Our task concerns HfTiO4 (Pc). We look for the biaxial strain in the (001) plane at which its mean nearest-neighbour distance is 1.913 Å, within 0.001 Å. The calculations use PET-OMat-S and run in UPET. Only the following settings can be chosen for a run: -2.4, -1.6, -0.8 and 0 %.

At 0 %, the first calculation yields 1.926 Å.
The current value is too high. Here the physics helps, since stretching a crystal usually moves its atoms apart. The next setting is therefore -1.6 %. It gives 1.913 Å.
This result is within the tolerance. No more runs are needed.